The aim was to identify which of 12 crystals that contain lead had an effective electron mass of 0.153 mₑ within 0.020 mₑ. Candidates were calculated one after the other with PBEsol in VASP. Earlier calculations had provided the band gap for every candidate, as summarised in the following table.

| candidate | structure | band gap (eV) |
|---|---|---|
| CdPbSe2 | P6_3mc | 0.974 |
| SrZr2Nb2Pb2O12 | R-3m | 2.210 |
| CaSn2PbO6 | P4mm | 1.324 |
| Zn3PbTe2Se2 | Pm | 0.497 |
| PbZrO3 | Cmcm | 2.012 |
| CsKPb2Br6 | P4/mmm | 1.448 |
| Cs2Pb2I2BrCl3 | Pmmm | 1.313 |
| Li2SiPbO4 | P3_121 | 2.981 |
| Ti2SnPb3O9 | Cmm2 | 2.183 |
| MgPb2S3 | Immm | 0.557 |
| Ba3Hf2PbO9 | P4/mmm | 1.019 |
| Cs2SnPbBrCl5 | P4/mmm | 0.855 |

Among crystals that contain lead, a larger band gap had mostly gone with a larger effective electron mass in earlier results, and this was used to select the next candidate.

The first candidate was PbZrO3, with a calculated effective electron mass of 0.303 mₑ.

As the result was too high, CsKPb2Br6 followed, with a smaller band gap of 1.448 eV. It gave 0.196 mₑ.

A linear estimate from the last two results indicated a band gap of about 1.221 eV. The nearest remaining candidate, Cs2Pb2I2BrCl3 (1.313 eV), yielded 0.163 mₑ.

This value fell within the tolerance, so the crystal was accepted and the search was concluded.